**Minimum optical phonon frequency of CoSi (P2_13) as a function of biaxial strain in the (001) plane**

CoSi (P2_13): vary biaxial strain in the (001) plane until the minimum optical phonon frequency is 139.2 cm⁻¹ (tolerance 3.0 cm⁻¹). Calculated with MACE-MPA-0 using MACE. Runs are available only at 0, +1.2, +2.4 and +3.6 %.

At +1.2 %: 163.2 cm⁻¹. Value too high. Probe at +2.4 % to find the direction: 148.4 cm⁻¹. A line through the last two results gives about +3.1 %. Nearest setting is +3.6 %, result 132.4 cm⁻¹. No setting meets the tolerance. +2.4 % and +3.6 % are neighbouring settings and the target of 139.2 cm⁻¹ lies between their results, but neither is close enough. Closest: +3.6 %, at 132.4 cm⁻¹. Linear interpolation between the two reaches the target at about +3.1 %.